We have 10 crystals of space group P-43m that contain selenium and want one with a lattice parameter a of 5.66 Å, allowing 0.04 Å. Calculations with LDA in GPAW 26.7.0 are made for one candidate at a time. Each candidate's mean atomic mass is already available. The table below collects these values.

| candidate | mean atomic mass (u) |
|---|---|
| Cu3PSe4 | 67 |
| Zn3HgSe4 | 89 |
| Hg4Te3Se | 158 |
| Cu3AsSe4 | 73 |
| NbCu3Se4 | 75 |
| Be4Se3S | 38 |
| Hg4SeS3 | 122 |
| TaCu3Se4 | 86 |
| Cd4Te3Se | 114 |
| VCu3Se4 | 70 |

For crystals of space group P-43m that contain selenium, earlier results suggest that mean atomic mass and lattice parameter a mostly rise together. A candidate with a higher mean atomic mass is therefore likely to have a larger lattice parameter a, and we choose accordingly. The first candidate is Hg4SeS3, and its lattice parameter a comes out as 5.89 Å. Too high, then, and so the next candidate should have a lower mean atomic mass. We take Cd4Te3Se (114 u) and find 6.29 Å. Here the rule of thumb fails: the result for Cd4Te3Se moved away from the target. The mean atomic mass alone does not fix the outcome, and we keep searching. Since we are above the target, we choose a crystal with a lower mean atomic mass. Cu3PSe4, at 67 u, gives 5.40 Å. Joining the last two results by a straight line, we expect the target at a mean atomic mass near 81 u. The closest remaining candidate is TaCu3Se4 (86 u), which gives 5.48 Å. This is too low, so we turn to a crystal with a higher mean atomic mass: Zn3HgSe4, whose mean atomic mass is 89 u. It gives 5.68 Å. That is close enough to the target of 5.66 Å, so this crystal is our answer.